### Finding the share of Al replaced by Ga that gives AlH3 (Fd-3m) the wanted formation energy

The question is at which share of Al replaced by Ga the formation energy of AlH3 (Fd-3m) comes to 0.20 eV/atom, within 0.01 eV/atom. It is settled by PBEsol calculations run in ABINIT. Runs are possible only at 0, 25, 50, 75 and 100 %.

At 75 % the result is 0.16 eV/atom.

The result lies below the target, so a second run at 100 % is needed to find the direction. It gives 0.20 eV/atom.

Close enough to 0.20 eV/atom, and the search stops here.